An effective electron mass of 0.57 mₑ, within 0.03 mₑ, is the target of this search among 12 crystals that contain lead. For each candidate, the effective electron mass is obtained from a separate GLLB-SC calculation in GPAW 26.7.0. Prior to these calculations, all structures were relaxed with PBE.

The band gap of each candidate, known from earlier calculations, is listed below.

```
candidate          band gap (eV)
Cd5PbSe6 (P3m1)            1.727
MgPb2SeS2 (Imm2)           1.525
Zn2Hg3PbS6 (P3m1)          1.099
HfPb3F10 (Pmmm)            6.003
Cd2PbSe2S (Imm2)           2.737
Pb2TeS (Pm)                1.160
GePbI4 (C2/m)              2.189
PbClF (P4/nmm)             6.011
CdPbSeS (P3m1)             2.078
ScPb2SbO6 (Imm2)           4.867
CdPbTe2 (R3m)              1.711
Ca3PbF8 (Cmmm)             8.163
```

Earlier results for crystals that contain lead show that those with a larger band gap mostly have a larger effective electron mass. This is used to guide the choice of candidates.

The search starts with Cd2PbSe2S, which gives 0.42 mₑ.

This result is below the target, so a crystal with a larger band gap is taken next: ScPb2SbO6, whose band gap is 4.867 eV. It gives 0.43 mₑ.

A larger band gap is sought in the next candidate because the last result lies below the target. This leads to HfPb3F10, with 6.003 eV, which gives 0.55 mₑ.

The target is thereby met within the tolerance, and this crystal is taken as the one looked for.